Search over pressure for a target volume per atom of TaNb4VN6 (P4/mmm)

The aim was to find the pressure at which the volume per atom of TaNb4VN6 (P4/mmm) reached 10.650 Å³, within 0.020 Å³. Each run was a MACE-MPA-0 calculation in MACE. Only 0, 2.5, 5 and 10 GPa were available as settings for the runs.

The first run, at 0 GPa, gave 10.740 Å³. The last value was too high. The next setting, 5 GPa, was taken from the side indicated by the fact that pressure lowers the volume per atom, and the run gave 10.567 Å³.

A straight line through the last two runs reached the target at about 2.6 GPa. The nearest available setting was 2.5 GPa, which gave 10.653 Å³. The result matched the target of 10.650 Å³ within the tolerance, and no further runs were made.